**SiSnC2 (P-4m2): adjusting the biaxial strain in the (001) plane to reach a given band gap**

Using VASP and PBE, we look for the biaxial strain in the (001) plane at which the calculated band gap of SiSnC2 (P-4m2) equals 1.350 eV, allowing a deviation of 0.010 eV. For this task, the runs have been set up at 0, +0.8, +1.6 and +2.4 % and at no other settings.

The first calculation, at 0 %, yields 1.137 eV. Run one took an extreme setting and fell short. Settings on one side are all that is left. Trying +1.6 % gives 1.281 eV.

A straight line through the last two runs reaches the target at about +2.37 %. The nearest available setting is +2.4 %, and it gives 1.353 eV. At +2.4 % the result of 1.353 eV lies within the tolerance, and after three runs the search is complete.